**Protocol: the pressure needed for a target change in volume per atom of Au (fcc)**

I want to find the pressure at which Au (fcc) has a change in volume per atom of -0.834 %, within 0.100 %. For this, I run PBEsol calculations in Quantum ESPRESSO. My calculations are restricted to the settings 1.5, 3, 4.5 and 6 GPa, so I cannot evaluate any value in between.

I begin with a run at 3 GPa and obtain -1.597 %. The value is below the target, and one run does not show the direction. A second run at 4.5 GPa gives -2.338 %. From a straight line through the last two results, I expect the target near 1.5 GPa. At 1.5 GPa, the nearest setting I can use, the result is -0.820 %. The result lies within the tolerance. I end the search after three runs.